Which strain along [010] under uniaxial stress brings the mean nearest-neighbour distance of Hf3NbO8 (Cmmm) to its target value

The question for this part of the work was at what strain along [010] under uniaxial stress the mean nearest-neighbour distance of Hf3NbO8 (Cmmm) comes to 2.1675 Å, within 0.0020 Å. We answered it with PET-MAD-S 1.6 calculations in UPET 0.3.1. The set of settings we were able to run comprises 0, +1.5, +3 and +4.5 % and nothing else.

We began at +3 % and obtained 2.1794 Å. Since stretching a crystal usually moves its atoms apart, and the value found so far was too high, the search shifted to 0 %, where the result was 2.1643 Å.

Since the results at 0 % and +3 % bracket the target, the next run was placed at +1.5 %, in between, and gave 2.1719 Å. With the neighbouring settings 0 % and +1.5 % bracketing the target of 2.1675 Å but neither result within the tolerance, the search concluded without success. Of the two, 0 % came nearest, at 2.1643 Å. Linear interpolation between them gives an estimate of about +0.6 %.

The following table gathers the runs covered so far and keeps them in the order in which they were done.

| strain (%) | mean nearest-neighbour distance (Å) |
|---|---|
| 3 | 2.1794 |
| 0 | 2.1643 |
| 1.5 | 2.1719 |